Among 15 crystals of space group Cm, we seek one whose volume per atom is 24.618 Å³, to within 0.900 Å³. Each candidate is calculated in turn with r2SCAN, using VASP.

For all candidates, the mean atomic mass is known in advance. The values are as follows.

```
candidate,mean atomic mass (u)
Li2SnTe3,85.90
AlIn6As5P2,82.32
WSiSn,110.21
ScGaO3,32.54
GeSn4Pb7,166.49
AlIn3N4,53.43
YSc4AlN6,31.65
Cd2SeS,83.96
Al4AsN3,28.11
AlGa2SbAs2,73.01
ZrSi5Ge6,55.62
ZnCd4HgTe3Se3,111.28
MgZn4O5,36.58
In6Bi2Sb3P,125.26
Al3In2As4N,62.43
```

Among crystals of space group Cm, a higher mean atomic mass has mostly gone together with a larger volume per atom in earlier results. We use this tendency to choose among the candidates.

We begin with ZrSi5Ge6, for which the calculation gives 21.189 Å³.

Too low a value calls for a higher mean atomic mass. The next candidate is AlGa2SbAs2, at 73.01 u, and it yields 24.774 Å³.

This crystal is therefore the one sought, and the search ends here.